Finding the biaxial strain in the (0001) plane that gives NbW3S8 (P-6m2) a target density

Target: a density of 7.503 g/cm³ for NbW3S8 (P-6m2), within 0.030 g/cm³. The setting varied is biaxial strain in the (0001) plane, and each run is carried out with GFN1-xTB in tblite 0.8.0. Calculations can be carried out only at -2.4, -1.2, 0, +1.2 and +2.4 %, so any answer is restricted to these settings.

The first run, at 0 %, gives 7.364 g/cm³.

At this point the result is too low. It is known that stretching a crystal usually lowers its density, so the search moves to -1.2 %, obtaining 7.514 g/cm³.

This lies within the tolerance, so the search ends.